# Which pressure gives Ni2SbAs (P-6m2) the wanted Fermi velocity

Target: a Fermi velocity of 6.045 ×10⁵ m/s for Ni2SbAs (P-6m2), within 0.020 ×10⁵ m/s. The pressure is varied. Runs use PBEsol in VASP. Runs are available only at 0, 2, 4, 6 and 8 GPa.

Run 1 at 0 GPa gives 5.847 ×10⁵ m/s. Since the first value was too low and came from an end setting, the search can only move one way. It moves to 2 GPa, which gives 5.947 ×10⁵ m/s.

The last two runs, joined by a straight line, point to about 4.0 GPa. The closest available setting is 4 GPa, which gives 6.058 ×10⁵ m/s. This meets the target of 6.045 ×10⁵ m/s. No further runs.